Using rigid-ion Morse in LAMMPS, I searched for the biaxial strain in the (0001) plane at which Mg2SiGeO6 (R3) has a mean nearest-neighbour distance of 1.8026 Å, with a tolerance of 0.0010 Å. The calculations were limited to the settings -3.6, -2.4, -1.2 and 0 %. Any answer therefore refers to one of these values rather than to a point in between.

I started at 0 %, which gives 1.8257 Å.

It is known that stretching a crystal usually moves its atoms apart. As the result up to this point was too high, this pointed towards -1.2 %, which gave 1.8184 Å.

A linear estimate from the last two runs puts the target at roughly -3.8 %, so the next run was at -3.6 %, the closest setting available. It gives 1.8031 Å.

The result is within the tolerance of the target, so the search finished after three runs.